At what biaxial strain in the (001) plane does CaPb3 (Cu3Au type) reach a mean nearest-neighbour distance of 3.323 Å, to within 0.005 Å? To find out, we run LDA calculations in GPAW 26.7.0 at several settings. The set of settings that can be run is fixed to -3, -2, -1 and 0 %.

Running at 0 % first, we obtain 3.389 Å. We know that stretching a crystal usually moves its atoms apart. With the current value too high, the workflow steps to −1 % and obtains 3.355 Å.

A straight line through the last two runs reaches the target at about −1.9 %. The nearest available setting is −2 %, which gives 3.321 Å. That is close enough to 3.323 Å, and the search ends after three runs.